For Mg4Zn3O7 (R-3m), I need the pressure that brings the density to 5.09 g/cm³, within 0.01 g/cm³. The runs use MACE-MPA-0 in MACE 0.3.16. Only 0, 2, 4 and 8 GPa can be computed, so I stay with those.

First run, at 0 GPa: 4.86 g/cm³. The value so far is too low. Since pressure raises the density, I moved to 2 GPa, which gave 4.92 g/cm³. A linear estimate gives about 7.7 GPa. I take 8 GPa, the nearest setting, and get 5.09 g/cm³. That is within the tolerance, so I stop here.